## Which of the crystals that contain palladium has the wanted density

The aim is to find, among 9 crystals that contain palladium, a crystal whose density is 5.81 g/cm³, to within 0.30 g/cm³. Candidates are calculated one after the other using MACE-MPA-0 in MACE 0.3.16. For every candidate, the mean atomic mass is known in advance. Here it is:

<table>
<tr><th>candidate</th><th>mean atomic mass (u)</th></tr>
<tr><td>Pd16SbPI2 (I-4)</td><td>105.5</td></tr>
<tr><td>CoPdGe2 (Pmn2_1)</td><td>77.7</td></tr>
<tr><td>PdPtRu3Si5 (P4mm)</td><td>74.5</td></tr>
<tr><td>ZrPd3Si2Ge2 (Pm)</td><td>76.5</td></tr>
<tr><td>SrPd4O8 (R-3m)</td><td>49.3</td></tr>
<tr><td>Ni2Pd (I4/mmm)</td><td>74.6</td></tr>
<tr><td>Ti3PdSi2Ge2 (Pm)</td><td>56.4</td></tr>
<tr><td>CoNiPdPt (P2/m)</td><td>104.8</td></tr>
<tr><td>Cr2Pd3Pt3 (Fmmm)</td><td>126.1</td></tr>
</table>

In earlier results for crystals that contain palladium, the ones with a higher mean atomic mass mostly had a higher density as well. This serves as a guide for the search.

A first calculation for CoNiPdPt yields a density of 12.81 g/cm³.

That is too high, so the next candidate has a lower mean atomic mass: SrPd4O8, with 49.3 u. It gives 5.24 g/cm³.

Drawing a straight line through the two latest results, the target should lie near a mean atomic mass of 53.5 u. The closest remaining candidate is Ti3PdSi2Ge2 (56.4 u), which yields 5.79 g/cm³.

This crystal is within the tolerance, and the search is complete.